We search 12 crystals that contain indium for a maximum zone-centre phonon frequency without LO shift of 302.0 cm⁻¹, within 20.0 cm⁻¹. Each candidate is calculated in turn with SevenNet-l3i5 in SevenNet 0.13.0. The following table gives the bulk modulus of every candidate. The values come from earlier calculations.

| candidate | structure | bulk modulus (GPa) |
|---|---|---|
| InP | zinc blende | 64 |
| In3AgP2Te2 | P-4m2 | 43 |
| Al2GaIn2P5 | R3m | 64 |
| In2CdTe2Se2 | C2 | 22 |
| AlGaIn2Sb4 | R3m | 35 |
| Ga3In2As5 | C2 | 53 |
| GaIn2As2P | Cm | 55 |
| AlInCu2O4 | P2/m | 150 |
| In4SbP3 | Amm2 | 46 |
| AlInSbN | R3m | 63 |
| ScIn2Cu3O6 | C2/m | 122 |
| InPtRuSb | Cm | 128 |

The choice is guided by earlier results for crystals that contain indium. In these, the maximum zone-centre phonon frequency without LO shift is mostly higher where the bulk modulus is higher.

A first calculation on AlGaIn2Sb4 gives 254.7 cm⁻¹.

To bring the value up, a crystal with a higher bulk modulus is chosen. This is In4SbP3 (46 GPa), which gives 312.6 cm⁻¹.

That is within the tolerance, so this crystal is the one sought. The search took two runs.